Here the target is a minimum direct gap of 2.9 eV, within 0.1 eV. There are 9 crystals of space group R3m that contain phosphorus to choose from. We work through them one at a time with GLLB-SC in GPAW. Structural relaxation was done first, with PBE, not with the method used for the values here. For each candidate we already have the mean atomic mass:

```
candidate  mean atomic mass (u)
GaAlP2                     39.7
K4BeAsP                    38.8
Mg2PBr                     39.9
AlBP2                      24.9
Ga2AsP                     61.3
GaInAsP                    72.6
AlInAsP                    61.9
GaCuPCl                    49.9
GaInP2                     61.6
```

Earlier work on crystals of space group R3m that contain phosphorus helps here. In those crystals, the minimum direct gap mostly falls as the mean atomic mass rises. So we pick candidates accordingly.

The first candidate is AlInAsP. Its minimum direct gap comes out at 1.5 eV. The result is below the target. We move to K4BeAsP, with a lower mean atomic mass of 38.8 u. Its result is 3.2 eV. A straight line through the last two results puts the target at a mean atomic mass of about 42.9 u. Of the candidates left, Mg2PBr comes nearest, at 39.9 u, and it gave 2.1 eV. A lower mean atomic mass should bring the value up. So we try GaAlP2, at 39.7 u. The result is 2.9 eV. This crystal meets the target of 2.9 eV. The search is complete.